A mean nearest-neighbour distance of 2.1161 Å, within 0.0005 Å, is targeted for Y2Hf2O7 (Fd-3m) by varying the strain along [001] under uniaxial stress. All runs were made in VASP with r2SCAN. Apart from -2, -1, 0, +1 and +2 %, no settings are accessible to the runs.

A first calculation was made at −1 %, giving 2.1103 Å. The value so far is too low. Since stretching a crystal usually moves its atoms apart, the next run uses 0 %, which gives 2.1131 Å.

From a straight line through the two most recent results, the target should be met near +1.1 %. The run was made at +1 %, the nearest possible setting, giving 2.1158 Å. The result is close enough to the target of 2.1161 Å, and three runs were needed in total.